**A search among films with (010) faces that contain nitrogen for a given band gap**

The goal was to identify which of 10 films with (010) faces that contain nitrogen has a band gap of 2.08 eV to within 0.07 eV. For this purpose, the band gap was calculated with PBE in the unnamed plane-wave code, one candidate after another.

For each candidate, the mean nearest-neighbour distance obtained in earlier calculations is given in the table below.

\begin{tabular}{lrrr}
\hline
candidate & crystal structure & film & mean nearest-neighbour distance (Å) \\
\hline
TaNO(010) & P2\_1/c & 10.1 Å & 1.99 \\
ZrHfN2(010) & C2/m & 6.4 Å & 2.15 \\
TaNb2CN2(010) & Imm2 & 8.8 Å & 2.15 \\
Sc3Al2N5(010) & Immm & 4.4 Å & 2.09 \\
YSc2N3(010) & C2/m & 9.9 Å & 2.15 \\
Mg2ZnSi3N6(010) & Cm & 9.2 Å & 1.78 \\
YSc3Ga2In3N9(010) & – & 7 Å, Ga at the surface & 2.21 \\
ScAl3Ga2N6(010) & C2/m & 13.4 Å & 2.01 \\
AlBN2(010) & Pmc2\_1 & 10.1 Å & 1.66 \\
ScAlIn2N4(010) & Cm & 3.4 Å & 1.92 \\
\hline
\end{tabular}

Among films with (010) faces that contain nitrogen, earlier results indicate that a larger mean nearest-neighbour distance is mostly accompanied by a smaller band gap. This relation was used to select the next candidate.

We began with Sc3Al2N5(010), for which the calculation yields 1.24 eV. This is below the target, so we turned to a crystal with a smaller mean nearest-neighbour distance, namely ScAlIn2N4(010) (1.92 Å), which gives 1.63 eV. The value falls short of the target, and we therefore selected Mg2ZnSi3N6(010), whose mean nearest-neighbour distance of 1.78 Å is smaller. Its calculation gives 1.39 eV. The value for Mg2ZnSi3N6(010) departs further from the target, against the expected trend, so the mean nearest-neighbour distance evidently does not determine the outcome on its own. We nevertheless continued the search. As the value lies below the target, the search continued with AlBN2(010), which has a smaller mean nearest-neighbour distance of 1.66 Å and gives 2.13 eV. Its value matches the target of 2.08 eV within the tolerance, so this is the crystal that was sought.